**What biaxial strain in the (100) plane gives LiH2ClO (Cmcm) the band gap we want?**

At which biaxial strain in the (100) plane does the band gap of LiH2ClO (Cmcm) reach 5.386 eV, give or take 0.005 eV? Calculations with PBE in the unnamed plane-wave code can answer that. Results can be obtained for -0.75, 0, +0.75 and +1.5 % and nothing in between.

To begin with, a run at +0.75 % gives 5.351 eV.

Since the result falls short and one run says nothing about the direction, we try 0 %, which gives 5.385 eV.

That is close enough, and the search ends.